Screening crystals with the fluorite structure for a target refractive index

Here the candidates are 10 crystals with the fluorite structure, and the target is a refractive index of 2.227 within 0.030. We compute it with r2SCAN in the unnamed code for one crystal at a time.

Previous calculations have already given the minimum direct gap of all candidates, summarised below.

```
candidate  minimum direct gap (eV)
ThO2                         4.995
SrCl2                        5.994
MgF2                         8.029
BaF2                         7.516
PbF2                         5.073
ZrO2                         4.289
CdF2                         4.306
CaF2                         8.293
HfO2                         4.303
HgF2                         1.496
```

Earlier results for crystals with the fluorite structure show that those with a larger minimum direct gap mostly have a lower refractive index. We use this to decide which candidate to try next.

We start with ZrO2 and obtain 2.307. The value exceeds the target. Next is ThO2, with a larger minimum direct gap, namely 4.995 eV. The calculation gives 2.123. Drawing a straight line through the last two results, we expect the target at a minimum direct gap of roughly 4.596 eV. We take CdF2 (4.306 eV) and obtain 1.627. The result for CdF2 moved away from the target, against the rule of thumb. So the minimum direct gap is not all that counts, and we continue the search. As the value falls short of the target, the next candidate is chosen with a smaller minimum direct gap. This is HfO2 (4.303 eV), which yields 2.216. This is the crystal that meets the target of 2.227, so the search is complete.